The aim is to find the biaxial strain in the (10-10) plane at which Sc2AlN3 (P-3m1) has a volume per atom of 10.386 Å³, within 0.020 Å³. The runs use PBEsol in VASP. Calculations are available only at 0, +1, +2 and +3 %.

The search starts at 0 %. This gives 10.237 Å³. So far the value was too low. The search moved to +2 % because stretching a crystal usually gives it more volume. This run gave 10.542 Å³.

By a linear estimate, the target lies at about +1.0 %. The run is made at +1 %, the nearest possible setting. It yields 10.388 Å³. This is close enough to the target. The search took three runs in all.